Which of the films that contain oxygen has the required work function

The task is to find a crystal with a work function of 5.64 eV, within 0.10 eV, among 15 films that contain oxygen. The work function of each candidate is computed separately with PBE in SIESTA.

From earlier calculations, the candidates have the following mean nearest-neighbour distance:

```
candidate          crystal structure                     film  mean nearest-neighbour distance (Å)
TiNbO4(100)                     Cmmm                    9.9 Å                                 1.94
NiO(110)                           –   9 Å, Ni at the surface                                 1.98
Ti2O(11-20)                CdI2 type                    6.0 Å                                 2.04
BaSrCuO3(010)                   Imm2                    6.0 Å                                 2.17
IrWO4(100)                   P-42_1m                    6.9 Å                                 1.91
CaSc2CO2(100)                 I4/mmm                    5.9 Å                                 2.16
VO2(100)                           –    9 Å, O at the surface                                 1.84
Ti2SO(010)                      Imm2                    6.1 Å                                 2.10
CuO(101)                    P4_2/mmc                   12.6 Å                                 1.92
NbWO4(100)                      Cmmm                    3.5 Å                                 1.96
RhO2(001)                     rutile                    4.6 Å                                 1.90
Ba6Pd5Pb4O15(100)                  –  10 Å, Pb at the surface                                 2.21
LiTaO3(010)                     Cmcm                    3.8 Å                                 1.91
Li8Ag2O5(111)                      –  13 Å, Ag at the surface                                 2.03
Ti8Ni2O5(10-11)                    –  11 Å, Ni at the surface                                 2.07
```

The choice is guided by a trend seen in earlier results for films that contain oxygen: a larger mean nearest-neighbour distance mostly comes with a smaller work function.

1. The first candidate is Ti8Ni2O5(10-11). Its work function comes out as 3.99 eV.
2. The result is below target, so a smaller mean nearest-neighbour distance is called for. CuO(101) has 1.92 Å and comes out at 5.59 eV.

The search therefore ends with this crystal.